### The shear modulus of crystals that contain cadmium and a search for a set value

We look for a crystal among 10 crystals that contain cadmium with a shear modulus of 13.1 GPa. A result within 0.3 GPa counts. Each candidate is calculated on its own with PET-MAD-S 1.6 in UPET 0.3.1. The table below lists the mean nearest-neighbour distance of each candidate. These values come from earlier calculations.

```
candidate           mean nearest-neighbour distance (Å)
ZnCd2Se3 (I-4m2)                                  2.562
Zn3CdSeS3 (Amm2)                                  2.390
Be3Cd4Te6Se (Cm)                                  2.532
Cd2Hg5Se7 (R3m)                                   2.672
Zn3CdHgPbSe6 (Cm)                                 2.533
SrCdF4 (P4/nmm)                                   2.401
Zn3Cd3Te4Se2 (Pm)                                 2.610
CdSi4 (Fmmm)                                      2.442
Be2Cd3Se4S (I-4m2)                                2.433
Ba2CdSe2F2 (P-4m2)                                2.663
```

The choice was guided by earlier results for crystals that contain cadmium. In that group, those with a larger mean nearest-neighbour distance mostly have a lower shear modulus.

The first candidate is Zn3CdHgPbSe6. Its shear modulus comes out as 17.6 GPa.

The value is too high, so the next crystal needs a larger mean nearest-neighbour distance. We try Ba2CdSe2F2 (2.663 Å) and get 25.0 GPa.

For Ba2CdSe2F2, the result went the wrong way. The rule of thumb does not hold here. The mean nearest-neighbour distance alone does not decide the result. The search goes on. Since the result is too high, we look for a larger mean nearest-neighbour distance. Cd2Hg5Se7 has 2.672 Å. Its result is 13.1 GPa.

This is within the tolerance. So this crystal is the one, found after three runs.